At which pressure does the lattice parameter a of Zr9Pd11 (I4/m) reach 10.201 Å, within 0.020 Å? PBEsol calculations in VASP 6.6.1 answer this. Calculations are available only at 0, 4, 8 and 16 GPa.

The search begins at 0 GPa with a result of 10.299 Å. The current result is too high, and pressure usually shortens the lattice parameters. The search therefore moves to 8 GPa. This gives 10.122 Å. A linear estimate through the last two points gives about 4.4 GPa, so the next run is at 4 GPa. It yields 10.207 Å. This is within the tolerance of the target, and the search ends after three runs.